At which share of Te replaced by Se does the longitudinal speed of sound of AgInTe2 (I-42d) reach 3.514 km/s, within 0.010 km/s? We answer this with r2SCAN calculations in VASP. The choice is restricted to the settings 0, 25, 50, 75 and 100 %, since runs are possible at these values only.

We start at 25 %, which gives 3.285 km/s. Since the result is too low and the direction is not yet known, a second run at 50 % is needed. It yields 3.323 km/s. The step helped, though not enough. Continuing to 75 % gives 3.415 km/s. We are heading in the right direction but are not there yet. A run at 100 %, further along, gives 3.508 km/s. This is close enough to the target of 3.514 km/s, within the tolerance, and the search ends after four runs.

Here are all of the runs from this part, in the order in which they were made.

| share replaced (%) | longitudinal speed of sound (km/s) |
|---|---|
| 25 | 3.285 |
| 50 | 3.323 |
| 75 | 3.415 |
| 100 | 3.508 |